**Looking through crystals of space group P-6m2 that contain zirconium to match a required volume per atom**

The question was which of 13 crystals of space group P-6m2 that contain zirconium would reach a volume per atom of 23.34 Å³, to within 0.40 Å³. To answer it, the volume per atom was calculated for one candidate after another with PBE, using VASP. For all candidates, the mean atomic mass was already available, as shown in the table.

```
candidate	mean atomic mass (u)
Zr7B	81.2
Zr3S2	67.6
Zr3PdSe4	87.0
Zr4AgSe3	88.7
ZrReF	98.8
ZrH4	19.1
ZrGa2S2	59.0
ZrTeBr	99.6
Zr2BiN2	83.9
ZrMoGe4	79.6
ZrIn2Te2	115.2
Zr2TeSe	97.3
Zr	91.2
```

Earlier results showed a trend for crystals of space group P-6m2 that contain zirconium: those with a higher mean atomic mass mostly had a larger volume per atom. This guided which candidate was tried.

1. First, ZrH4 was calculated, giving a volume per atom of 8.02 Å³.
2. The value was too low. The next candidate therefore had a higher mean atomic mass: ZrGa2S2, with 59.0 u, which gave 20.03 Å³.
3. From a straight line through the last two results, the target corresponded to a mean atomic mass of about 70.0 u. Among the candidates left, Zr3S2 was nearest at 67.6 u. Its result was 19.82 Å³.
4. Contrary to the rule of thumb, the result for Zr3S2 was further from the target. So the mean atomic mass was not all that counted, and I carried on with the search. Since the result was below the target, I moved to a higher mean atomic mass and took Zr7B (81.2 u). This gave 21.71 Å³.
5. A straight line through the last two results put the target at a mean atomic mass of about 92.9 u. Of the remaining candidates, Zr came closest, with 91.2 u, and it gave 23.40 Å³.

This identified the crystal that had been sought, so no more candidates were checked.